We search among 9 crystals of two elements for one whose density equals 4.518 g/cm³ to within 0.200 g/cm³. Each candidate is calculated in turn, using LDA in CP2K 2026.2.

The following table gives the known mean atomic mass of each candidate.

```json
[
  {"candidate": "Mn3Ge (Cu3Au type)", "mean atomic mass (u)": 59},
  {"candidate": "Si2Sn (antifluorite)", "mean atomic mass (u)": 58},
  {"candidate": "Si2C (P-3m1)", "mean atomic mass (u)": 23},
  {"candidate": "Si5Pb (P-1)", "mean atomic mass (u)": 58},
  {"candidate": "Si13Ge (R3)", "mean atomic mass (u)": 31},
  {"candidate": "ZrP5 (Cmcm)", "mean atomic mass (u)": 41},
  {"candidate": "Ca2Sn (antifluorite)", "mean atomic mass (u)": 66},
  {"candidate": "Ge5Sn (I-4m2)", "mean atomic mass (u)": 80},
  {"candidate": "InN (P-6m2)", "mean atomic mass (u)": 64}
]
```

In earlier results for crystals of two elements, a higher mean atomic mass has mostly been accompanied by a higher density. We use this trend to decide which of the candidates to examine.

We start with Si2C, for which the calculation gives 2.606 g/cm³. Because the last value is too low, the next candidate should have a higher mean atomic mass. ZrP5, at 41 u, is chosen and yields 4.228 g/cm³. The result falls short of the target. We therefore choose Si5Pb, with its higher mean atomic mass of 58 u, and the calculation gives 4.408 g/cm³. With that, the search is over, since this crystal matches the target within the tolerance after three runs.